The density of NaS (P6_3/mmc) is to be brought to 2.28 g/cm³, within 0.02 g/cm³. The required pressure is found by runs with PBE, done in Quantum ESPRESSO 7.5. Available settings: 0, 2, 4 and 6 GPa. No other settings can be run.

At 2 GPa, a first value of 2.15 g/cm³ is obtained.

The present value is too low. The side to search is set by a known relation: pressure raises the density. Accordingly 4 GPa is used. It yields 2.27 g/cm³.

This is within the tolerance, and the search ends.